The question is which pressure brings the band gap of AlP (zinc blende) to 1.87 eV, within 0.01 eV. Runs with rSCAN in VASP are used to find it. The calculations are available only at the following settings: 0, 2, 4, 6 and 8 GPa.

The initial setting is 0 GPa. It gives 1.91 eV. The first run was made at an extreme setting. Its result was too high. This left only the settings on one side as candidates. The next choice was 4 GPa, which gave 1.84 eV. A linear estimate puts the target at roughly 2.3 GPa. The nearest setting, 2 GPa, gives 1.87 eV. The result meets the target of 1.87 eV within the tolerance. No further run is needed, and the search ends after three runs.